For TaNbV2O10 (Amm2), the biaxial strain in the (001) plane is varied until the minimum direct gap is 1.73 eV within 0.01 eV. All runs use PBE in Quantum ESPRESSO. Runs are possible only at the following settings: 0, +1, +2 and +3 %.

At 0 % the result is 1.65 eV. The result of the first run, made at an end of the range, is too low. Only settings on one side are left, and +2 % comes next, giving 1.76 eV. Taking the last two runs as a straight line, the target falls at about +1.5 %. The closest setting available, +1 %, yields 1.73 eV. This is within the tolerance. The search is complete after three runs.

The table below gives every run in order of execution.

| strain (%) | minimum direct gap (eV) |
|---|---|
| 0 | 1.65 |
| 2 | 1.76 |
| 1 | 1.73 |